The aim is the strain along [100] under uniaxial stress that brings the effective hole mass of Zr2HfSiO8 (C2/m) to 2.426 mₑ, within 0.020 mₑ. Calculations with MS2 in VASP 6.6.1 answer this. Calculations are available only at -3, -2, -1 and 0 %.

At -2 %, the first run yields 2.612 mₑ. Too high, but with one run the direction is unknown. A second run at -3 % gives 2.793 mₑ. A linear estimate from the last two runs puts the target at about -1.0 %. The nearest setting available is -1 %, which gives 2.483 mₑ. Since the last step fell short, the run at 0 %, further in the same direction, follows and gives 2.395 mₑ. The target of 2.426 mₑ falls between the results for -1 % and 0 %, two adjacent settings, and no available setting reaches it within tolerance. The closest run is 0 %, giving 2.395 mₑ. Straight-line interpolation puts the target at roughly -0.4 %.